I want to find the pressure at which InAgS2 (R-3m) has a lattice parameter c of 17.824 Å, within 0.050 Å. For this I use PBEsol in SIESTA. The runs I have available cover 0, 4, 8 and 16 GPa and nothing in between.

Starting at 0 GPa, I find 18.901 Å. I have a value that is too high. Because pressure usually shortens the lattice parameters, the next setting to try is 4 GPa, and it yields 18.554 Å. A linear estimate based on the last two runs points to about 12.4 GPa. At 16 GPa, the nearest available setting, the result is 17.849 Å. The result lies within the tolerance of the target, so I am done after three runs.